### Finding the biaxial strain in the (0001) plane that gives CsKBr2 (P-3m1) the wanted volume per atom

This section looks for the biaxial strain in the (0001) plane that brings the volume per atom of CsKBr2 (P-3m1) to 40.98 Å³ within 0.06 Å³. Each run is a PBEsol calculation in VASP 6.6.1. The settings we are able to run are -0.75, 0, +0.75 and +1.5 %, and no others.

Starting at 0 %, we obtain 40.59 Å³. It helps to remember that stretching a crystal usually gives it more volume. Our value is too low, so +1.5 % is the next setting on the right side, and it gives 41.39 Å³. A linear estimate from the last two runs points to about +0.73 %. We take +0.75 %, the closest available setting, and get 40.99 Å³. That is close enough to 40.98 Å³, and the search ends after three runs.

The following table gives each run mentioned so far, in the order in which it was made.

| strain (%) | volume per atom (Å³) |
|---|---|
| 0 | 40.59 |
| 1.5 | 41.39 |
| 0.75 | 40.99 |